Screening crystals of two elements by elastic constant C11

Calculations with SIESTA, using PW91, are performed candidate by candidate in order to find which of 13 crystals of two elements has an elastic constant C11 of 294.90 GPa, within 7.00 GPa.

Earlier calculations give the mean nearest-neighbour distance of each candidate, as listed in the table below.

| candidate | mean nearest-neighbour distance (Å) |
|---|---|
| CoSi2 (fluorite) | 2.3313 |
| LaH2 (fluorite) | 2.4495 |
| ZrCu (CsCl type) | 2.8201 |
| SnO (rock salt) | 2.5706 |
| SrBr2 (fluorite) | 3.2263 |
| VH2 (fluorite) | 1.8217 |
| MgW2 (cubic Laves) | 2.8454 |
| SrCl2 (fluorite) | 3.0500 |
| MgSe (rock salt) | 2.7693 |
| CuPd (CsCl type) | 2.6111 |
| SrI2 (fluorite) | 3.4901 |
| GeSn (zinc blende) | 2.7060 |
| FePd (CsCl type) | 2.6435 |

Which candidate to try is decided with reference to crystals of two elements, for which earlier work shows that a larger mean nearest-neighbour distance is mostly accompanied by a lower elastic constant C11.

The first candidate is GeSn, whose elastic constant C11 comes out at 71.68 GPa. The next candidate, VH2, has a smaller mean nearest-neighbour distance, namely 1.8217 Å, since the last result was too low. Its value is 297.97 GPa. As the value lies within the tolerance of the target, this crystal is the one sought, found after two runs.